# Finding a target density among crystals of space group I4/mmm

Which of 12 crystals of space group I4/mmm has a density of 6.5 g/cm³, within 0.2 g/cm³? The density is calculated with PBE in the unnamed code, one candidate at a time. The mean atomic mass of each candidate is already known and is listed in the table below.

| candidate | mean atomic mass (u) |
|---|---|
| Ga3Se | 72 |
| Lu4ZrO | 135 |
| SrCl2 | 53 |
| ScAl3 | 31 |
| SnH | 60 |
| TaSi5B2 | 43 |
| NbTlTe4 | 135 |
| W | 184 |
| Na2Zn2Sn | 59 |
| La2Y2O | 94 |
| SnPb2S3 | 105 |
| Cs3Cu | 116 |

To choose among the candidates, we use what earlier results for crystals of space group I4/mmm show: a higher mean atomic mass mostly comes with a higher density.

The search starts with Na2Zn2Sn, which gives 4.0 g/cm³. Since the result lies below the target, we turn to a crystal with a higher mean atomic mass. This is La2Y2O, at 94 u, and it gives 5.2 g/cm³. The result falls short, and the next choice is SnPb2S3, whose mean atomic mass of 105 u is higher. It yields 6.6 g/cm³. With this result the search is complete, and this is the crystal that was looked for.